Among 9 sheets that contain indium, I want one whose band gap is 1.57 eV, within 0.05 eV. I run r2SCAN+D3(BJ) in VASP, one candidate after another. From previous calculations, the candidates have the following mean nearest-neighbour distances:

```
candidate           form  mean nearest-neighbour distance (Å)
InSbTe2Se   single layer                                2.923
GaInSe2         4 layers                                2.555
Ga2In2Se3S  single layer                                2.509
In2BiAs         3 layers                                2.858
In3Se2S     single layer                                2.594
ScInSe3     single layer                                2.577
In6Se5S         2 layers                                2.614
Ga2In2SeS3      2 layers                                2.387
GaIn3Se2S2      2 layers                                2.492
```

For sheets that contain indium, I know from earlier results that the band gap is mostly smaller when the mean nearest-neighbour distance is larger. I pick candidates accordingly. I start with Ga2In2SeS3. Its band gap comes out at 1.95 eV. That is above the target. Next is Ga2In2Se3S, with a larger mean nearest-neighbour distance of 2.509 Å. Result: 2.19 eV. Ga2In2Se3S went the wrong way, contrary to the rule of thumb. The mean nearest-neighbour distance does not decide everything. The search goes on. To bring the value down toward the target, a larger mean nearest-neighbour distance was tried: In6Se5S, at 2.614 Å, which gave 1.54 eV. This crystal fits, which ends the search.